Question: which of the 12 crystals that contain tantalum has an elastic constant C33 of 514.6 GPa, within 10.0 GPa? I calculate the elastic constant C33 with PBEsol in the unnamed code, one candidate at a time.

The mean nearest-neighbour distance of every candidate is known from earlier calculations. I list them here.

| candidate | structure | mean nearest-neighbour distance (Å) |
|---|---|---|
| LiTaSe3 | R3c | 2.4857 |
| Ta2WN3 | P-62m | 2.0469 |
| TiTaB2 | P4/mmm | 2.2613 |
| TiTaAg2 | P-6m2 | 2.8164 |
| Ta6Al7 | R-3m | 2.6215 |
| Zr2Ta2CN | P3m1 | 2.2039 |
| TaAl2Ru | I4/mmm | 2.7415 |
| Rb2KTaNb2O9 | P3m1 | 2.0861 |
| ScZrTaO6 | P4_2nm | 2.0116 |
| YTaN2 | P6_3/mmc | 2.2522 |
| TiTaMoP3 | P3m1 | 2.4643 |
| Ta2VMo3 | P4/mmm | 2.7115 |

My choice follows earlier results for crystals that contain tantalum, in which a larger mean nearest-neighbour distance mostly came with a lower elastic constant C33.

Run 1 is Ta2WN3, giving 645.9 GPa. Too high, so next a crystal with a larger mean nearest-neighbour distance: TiTaB2, at 2.2613 Å. It gives 519.9 GPa. This is the crystal sought. Search finished after two runs.